We search 9 indium-doped crystals for a substitution energy of 1.053 eV, within 0.100 eV, calculating one candidate at a time with PBE in VASP 6.6.1.

The next table collects the distance to the site's neighbours for each candidate, as found in earlier calculations.

```
candidate	crystal structure	defect	mean distance to neighbours (Å)
Al3GaPN3	P3m1	In-doped, cell of 32 atoms	2.172
AlNi	CsCl type	In-doped, cell of 32 atoms	2.607
Ba2TiSnO6	Fm-3m	In-doped, cell of 40 atoms	2.179
Ge2SnTeSe2	P3m1	In-doped, cell of 24 atoms	2.938
HfTaAlC	P-3m1	In-doped, cell of 32 atoms	3.093
Cd3Se2S	P-3m1	In-doped, cell of 24 atoms	2.844
NaAg2	cubic Laves	In-doped, cell of 24 atoms	3.341
TiCrO4	Cmmm	In-doped, cell of 24 atoms	2.142
ZnCd2S3	P3m1	In-doped, cell of 36 atoms	2.677
```

For indium-doped crystals, earlier results link a larger distance to the site's neighbours to a lower substitution energy in most cases. We let this steer the search. Our first choice, In-doped AlNi, yields 1.602 eV. That is too high, so we turn to a crystal with a larger distance to the site's neighbours: In-doped ZnCd2S3, with 2.677 Å. It gives 0.990 eV. With this crystal the search is complete after two runs, since it is the one we are looking for.